## Finding the strain along [110] under uniaxial stress that gives ZnS (zinc blende) its desired mean nearest-neighbour distance

Calculations with r2SCAN, performed in GPAW 26.7.0, are used to locate the strain along [110] under uniaxial stress at which ZnS (zinc blende) has a mean nearest-neighbour distance of 2.319 Å, within 0.001 Å. Calculations are available only at the following settings: -2.4, -1.6, -0.8 and 0 %.

At −0.8 %, the starting point, the calculation returns 2.323 Å. It is well established that stretching a crystal usually moves its atoms apart. As the current result was too high, the setting −2.4 % was the sensible next choice, and it returned 2.316 Å. A straight line through the previous two results meets the target at approximately −1.71 %. Running at the nearest available setting, −1.6 %, gives 2.319 Å. That is close enough to the target of 2.319 Å, so the search stops after three runs.